Goal: a band gap of 3.649 eV ± 0.020 eV for BN (P6_3/mmc), by varying the pressure. Calculations: r2SCAN, GPAW. The crystal structures were relaxed beforehand with rev-vdW-DF2. Runs are possible only at 0, 1, 2 and 4 GPa.

A first run at 0 GPa yields 4.098 eV. With the extreme setting the value is too high, which leaves settings on one side only. 2 GPa comes next and gives 3.846 eV. A straight line through the last two runs reaches the target near 3.6 GPa. The nearest available setting, 4 GPa, gives 3.661 eV. The result is close enough to 3.649 eV, so the search is complete after three runs.